Using LDA in VASP, the pressure was adjusted from run to run to bring the lattice parameter a of HfTiO4 (I-4m2) to 3.85 Å, within 0.01 Å. The available settings are limited to 0, 5, 10 and 20 GPa.

Starting at 20 GPa, the value obtained is 3.80 Å. The value so far is too low. Since pressure usually shortens the lattice parameters, the next run used 5 GPa, which gave 3.83 Å. From a linear estimate the target should lie at roughly -5.0 GPa. The run is made at 0 GPa, the closest available setting, and returns 3.85 Å. The value is accepted, being within the tolerance, and the search ends.